I search for the strain along [001] under uniaxial stress that brings the transverse strain of Cu3Ag3Sn2 (Pm) to 0.598 % ± 0.060 %, calculating with PBEsol in VASP 6.6.1. Available settings: -1.6, -0.8, +0.8 and +1.6 %. Calculations at other settings are not possible.

Starting at +1.6 %, I get -0.607 %. The value so far is too low. Since a crystal that is stretched in one direction usually shrinks across it, I moved to -0.8 %, which gives 0.298 %. A straight line through the last two runs reaches the target at about -1.60 %. The nearest available setting is -1.6 %, which gives 0.596 %. That is within the tolerance, so the search ends here.